## Finding a crystal with a given minimum direct gap among crystals that contain aluminium

Calculations with r2SCAN (VASP 6.6.1) were run on one candidate after the other to find which of 13 crystals that contain aluminium has a minimum direct gap of 4.536 eV, with a tolerance of 0.200 eV. All crystal structures were relaxed beforehand with PBEsol. The table that follows gives the mean atomic mass of each candidate, known in advance.

```
candidate     structure  mean atomic mass (u)
Al3NO3             R-3m                    20
Al8SbAs2P5          R3m                    40
AlBiS3              R3c                    66
AlBAs2            P-4m2                    47
BaTiAl2O6         I-42m                    34
BaHfAl2O6           R32                    47
AlGa3In2Sb6        Pmm2                   100
Al3In2As5           R3m                    69
ScAlGaInN4         Imma                    39
Al3In2Sb3As2         Cm                    83
Al2InAs3             Cm                    66
Zn2Al2O5       P6_3/mmc                    29
Al2Ga3Bi2Sb3        R3m                   105
```

In earlier results for crystals that contain aluminium, a higher mean atomic mass usually came with a smaller minimum direct gap. Candidates were selected with this in mind. For ScAlGaInN4, the first candidate, the result is 2.660 eV. Since the value falls short, a candidate with a lower mean atomic mass comes next. That is Al3NO3 (20 u), which gives 4.926 eV. The linear estimate based on the last two results is a mean atomic mass of about 23 u. Of the candidates not yet calculated, Zn2Al2O5 (29 u) lies nearest and yields 2.673 eV. No crystal meeting the criterion was found. Taken together, the computed results and the search rule place the required mean atomic mass between 20 u and 29 u, and none of the candidates not yet computed lies in this window. The nearest value obtained was 4.926 eV, for Al3NO3.